Reaching a chosen volume per atom in SrTi2PbS6 (P4/mmm) by adjusting pressure

At which pressure does the volume per atom of SrTi2PbS6 (P4/mmm) reach 20.96 Å³, within 0.04 Å³? To answer this, calculations with PET-MAD-S 1.6 in UPET are run at several settings. A run is possible at each of 0, 1, 2 and 3 GPa, and these are the only settings we can use.

A first calculation at 1 GPa returns 21.45 Å³. The result up to this point is too high. It is known that pressure lowers the volume per atom, so the setting has to be shifted accordingly, and with 3 GPa the calculation gives 20.97 Å³. This lies within the tolerance of the target, so the search ends here.